### Locating a prescribed density among crystals that contain nitrogen

Among 11 crystals that contain nitrogen, a crystal is sought whose density lies within 0.3 g/cm³ of 2.9 g/cm³. The density is obtained candidate by candidate from MACE-MPA-0 calculations in MACE. The mean atomic mass of each candidate is already known and is listed in the following table.

```
candidate	structure	mean atomic mass (u)
GaB2PN2	P3m1	25
Sc3In2N5	R-3m	43
Nb4C3N	Pm-3m	53
Zr3HfN4	Pm-3m	64
TaNbN2	Fdd2	75
Y2ScAlN4	Cm	38
Al5BP3N3	Cm	23
Sc2AlGaN4	I-4	30
HfSi2GeSn2N8	Pm	47
Ta2W3N5	Cm	98
YSc2InN4	I-4m2	44
```

Earlier results for crystals that contain nitrogen show that those with a higher mean atomic mass mostly have a higher density, and this guides the choice of candidates.

The first candidate is Sc3In2N5, whose density comes out as 6.0 g/cm³. The result lies above the target. Accordingly, GaB2PN2 was selected, whose mean atomic mass of 25 u is lower. Its calculation yielded 4.3 g/cm³. As the value is too high, the search moved to a lower mean atomic mass, taking Al5BP3N3 (23 u). The outcome was 2.8 g/cm³. The calculation for Al5BP3N3 gave 2.8 g/cm³, which meets the target. This completes the search after three runs.